For Ba2HfTiO6 (P4/mmm), a mean nearest-neighbour distance of 2.196 Å is wanted, within 0.002 Å. The biaxial strain in the (110) plane that gives it is found from CHGNet 0.3.0 calculations in the chgnet package. Calculations can be carried out at -1.6, -0.8, 0, +0.8 and +1.6 %, and at no other settings.

The starting point is −1.6 %. There, 2.180 Å is found. −0.8 % is chosen next. The reason is that the current value is too low and stretching a crystal usually moves its atoms apart. The run at −0.8 % gives 2.188 Å. A straight line through the last two results points to about 0.00 %. The closest available setting, 0 %, gives 2.196 Å. With this, the tolerance is met after three runs. No further runs are made.